Selection among crystals with the rock-salt structure by transverse speed of sound

The aim is to identify, among 11 crystals with the rock-salt structure, a crystal whose transverse speed of sound is 1.8 km/s within 0.2 km/s. Candidates are calculated sequentially with rev-vdW-DF2, using VASP 6.6.1. Values of volume per atom for the candidates, as obtained in earlier calculations, are collected below.

```
candidate  volume per atom (Å³)
MgS                       17.56
CdSe                      23.18
ScN                       11.34
CuTe                      20.42
ZnO                        9.99
CdO                       13.34
PbSe                      29.35
InN                       12.83
MgO                        9.41
TiN                        9.46
CO                         7.79
```

Earlier results show that for crystals with the rock-salt structure the transverse speed of sound is mostly lower when the volume per atom is larger. The choice of candidates follows this trend.

For the first candidate, TiN, the transverse speed of sound comes out as 6.0 km/s. This is above the target, so a crystal with a larger volume per atom is taken next: CdSe, with a volume per atom of 23.18 Å³. It gives 2.1 km/s. As the result lies above the target, PbSe is chosen next for its larger volume per atom of 29.35 Å³. It yields 1.9 km/s. The value is within the tolerance of the target, so this is the crystal that was looked for, and three runs were needed.